You want to know what strain along [001] under uniaxial stress brings the density of Ba4CaZr5O15 (Cmmm) to 5.76 g/cm³, give or take 0.01 g/cm³. I find out with rigid-ion Morse in LAMMPS. Keep in mind that the setup allows -2, -1, 0, +1 and +2 % and nothing else.

I start at +1 % and get 5.80 g/cm³. So far the value comes out too high. I choose +2 % next because stretching a crystal usually lowers its density, and it gives 5.76 g/cm³. That result is close enough to 5.76 g/cm³, and the search ends after two runs.